### Finding the pressure that gives Co3Ni3Cu2 (R-3m) the right volume per atom

The question is which pressure gives Co3Ni3Cu2 (R-3m) a volume per atom of 11.28 Å³, within a tolerance of 0.09 Å³. Each step is a calculation with EAM, carried out in LAMMPS 22 Jul 2025. Runs are available at 0, 5, 10 and 20 GPa and at no other settings.

At 0 GPa, the opening run comes out at 11.43 Å³.

It is known that pressure lowers the volume per atom. Since the value found so far is too high, the search shifts accordingly to 10 GPa, where the result is 10.65 Å³.

With the target caught between 0 GPa and 10 GPa, a run at 5 GPa is the natural next step. It yields 11.00 Å³.

In the end no setting hits the mark. The neighbouring settings 0 GPa and 5 GPa give results that bracket the target of 11.28 Å³, yet neither falls within the tolerance. The closer of the two is 0 GPa, at 11.43 Å³, and a straight line between the two results would reach the target at roughly 1.7 GPa.